**Crystals of space group Pm-3m: locating a crystal with a chosen mean nearest-neighbour distance**

Target: a mean nearest-neighbour distance of 2.714 Å, within 0.040 Å. Candidates: 12 crystals of space group Pm-3m. Method: rev-vdW-DF2 in VASP, one candidate per run. The mean atomic mass is known for every candidate. It is listed below.

```
candidate,mean atomic mass (u)
Pb4TeSe3,149
Sb,122
As,75
Nb3VC4,47
Zr4CN3,52
Ta3AlC,116
Na4BrCl3,35
Ti3AlC,37
Te,128
Sc3InB,52
Zr4C3N,52
Si,28
```

This trend holds for crystals of space group Pm-3m in earlier results: a higher mean atomic mass mostly means a larger mean nearest-neighbour distance. It guides the next choice.

1. The first candidate is Sb. Its mean nearest-neighbour distance comes out at 3.099 Å.
2. Since the value is too high, we try As. Its mean atomic mass of 75 u is lower. The result is 2.734 Å.

This crystal is the one sought, and the search stops.